Which of 13 crystals of four elements has a band gap of 6.13 eV, within 0.20 eV? We calculate the band gap one candidate at a time with G0W0@PBEsol in VASP. All crystals entered the calculations in structures previously relaxed with PBEsol.

The following table gives the known mean atomic mass for all candidates.

```
candidate   structure  mean atomic mass (u)
Al2GaInSe6         R3                    71
AlGa2SbAs2       Imm2                    73
AlGa3SbP3         R3m                    56
Ba2ScNbO6       Fm-3m                    51
ZrHfSn2O8       P-4m2                    53
CaCdC2O6          R-3                    27
LaTaSi2O8       I-4m2                    42
Y2GaInO6        P-6m2                    46
Ga4As2BrCl         Pm                    68
GaInAg2O4        P2/m                    58
CdSiCS           P3m1                    46
KLaTi2O6        I-42m                    37
CaMgSO            R3m                    28
```

Among crystals of four elements, a higher mean atomic mass has mostly gone with a smaller band gap in earlier results, and the search uses this as a guide. The first result, for Ga4As2BrCl, is 1.31 eV. This is too low, so the next candidate has a lower mean atomic mass: CaMgSO, with 28 u. It gives 3.78 eV. The value is short of the target, so we pick CaCdC2O6, whose mean atomic mass is lower at 27 u. The calculation gives 6.04 eV. With this, the crystal that was looked for is found.